### A target electron affinity among films that contain gallium

Among 9 films that contain gallium, the aim is to find one with an electron affinity of 3.898 eV, within 0.040 eV, calculating one candidate at a time with r2SCAN+rVV10 in VASP. The crystal structures had been relaxed beforehand with PBE. Values of the band gap, known from earlier calculations, are collected below for all candidates.

| candidate | crystal structure | film | band gap (eV) |
|---|---|---|---|
| Al5Ga3In2N10(11-20) | – | 8 Å, In at the surface | 1.6 |
| Al3GaSb3As(11-20) | R3m | 6.5 Å | 0.3 |
| Sc4Al3Ga2N9(10-10) | – | 8 Å, Ga at the surface | 0.2 |
| AlGaAsN(11-20) | R3m | 7.1 Å | 1.1 |
| GaAlSb2(11-20) | P3m1 | 4.4 Å | 1.6 |
| AlGa2N3(11-20) | P3m1 | 8.0 Å | 1.9 |
| Ga5Sb3As2(11-20) | R3m | 8.5 Å | 0.9 |
| GaN(10-10) | wurtzite | 5.6 Å | 2.1 |
| GaAlN2(11-20) | P3m1 | 7.9 Å | 2.4 |

The choice of the next candidate draws on earlier results for films that contain gallium: there, a larger band gap mostly accompanies a smaller electron affinity.

Starting with GaAlN2(11-20), the calculation gives 3.528 eV. To bring the value up, the next candidate is AlGa2N3(11-20), whose band gap is smaller at 1.9 eV. The result is 3.901 eV. With this result inside the tolerance, the search among crystals ends after two runs.